### WMoN2 (P-3m1): finding the pressure that gives a chosen density

At what pressure does the density of WMoN2 (P-3m1) reach 13.23 g/cm³, within 0.03 g/cm³? Calculations with PET-OMAD-S in UPET answer this question. Only the settings 0, 4, 8 and 16 GPa can be computed.

At 0 GPa, the calculation yields 12.93 g/cm³.

The value so far is too low. It is known that pressure raises the density. The next setting is therefore 4 GPa, on the side this points to. It gives 13.07 g/cm³.

A straight line through the last two runs reaches the target at about 8.6 GPa. The nearest available setting is 8 GPa, and it gives 13.21 g/cm³.

With this result the target is met within the tolerance. In total the search took three runs.

For reference, the next table records every run in this section. The rows follow the order in which the runs were made.

```
pressure (GPa),density (g/cm³)
0,12.93
4,13.07
8,13.21
```